The mean nearest-neighbour distance of NbNiSi (half-Heusler) should come to 2.4446 Å, within 0.0020 Å. The question is which biaxial strain in the (111) plane achieves this. Runs with PBE in CP2K 2026.2 are used to find out. Settings are fixed in advance. They are -2.25, -1.5, -0.75 and 0 %, and runs are possible at these only.

At −1.5 %, the first calculation gives 2.4318 Å. The value so far is too low. It is known that stretching a crystal usually moves its atoms apart. The next setting is therefore 0 %. It gives 2.4583 Å. A straight line through the last two runs reaches the target at about −0.78 %. The nearest available setting is −0.75 %. It gives 2.4449 Å. The target is met. The search ends here, after three runs.